Target: energy above the undeformed crystal of GaN (wurtzite) equal to 7.1 meV/atom within 0.5 meV/atom, varying uniaxial strain along x. Method PBEsol, code unnamed. The setting can only take the values -3, -2.4, -1.8, -1.2 and -0.6 %.

The initial calculation at -1.8 % gives 4.1 meV/atom.

Current result: too low. The energy rises as the crystal is deformed further, so the correction points one way, and -2.4 % is the next run. It gives 7.3 meV/atom.

That is close enough to 7.1 meV/atom to be within the tolerance, so no further runs are needed.